## Crystals that contain mercury: search for a given elastic constant C11

Goal: find among 12 crystals that contain mercury a crystal whose elastic constant C11 is 74.7 GPa, within 3.0 GPa. Each candidate was calculated separately with SevenNet-l3i5+D3(BJ) in SevenNet.

Earlier calculations had given the volume per atom for every candidate, as shown in the following table.

```
candidate	structure	volume per atom (Å³)
HgPb2I6	P3m1	39.6
Zn2Cd5HgSe8	P3m1	27.4
ZnHgTeSe	R3m	28.7
CdHgTeSe	R3m	32.0
Cd3Hg3Se5S	P3m1	28.6
ZnHgSeS	R3m	24.1
Ba2HgB2O6	R-3m	14.4
HgCl	I4/mmm	28.0
HgS	P6_3mc	26.1
MgHgS2	P3m1	24.1
BaHgAsF	P4/nmm	23.0
HgCdSe2	P6_3mc	29.2
```

The choice followed earlier results for crystals that contain mercury, in which a larger volume per atom was mostly accompanied by a lower elastic constant C11.

For Ba2HgB2O6, the first candidate, the result was 157.6 GPa.

This was too high, so a crystal with a larger volume per atom came next: Cd3Hg3Se5S, whose volume per atom is 28.6 Å³. It gave 65.6 GPa.

A straight line through the last two results put the target at a volume per atom of about 27.2 Å³. The nearest remaining candidate was Zn2Cd5HgSe8 (27.4 Å³), which gave 67.1 GPa.

Too low. The next candidate, HgS, had a smaller volume per atom of 26.1 Å³ and came out at 71.4 GPa.

This was too low, so a crystal with a smaller volume per atom came next: ZnHgSeS, whose volume per atom is 24.1 Å³. It gave 74.0 GPa.

This was the crystal we were looking for, so the search ended after five runs.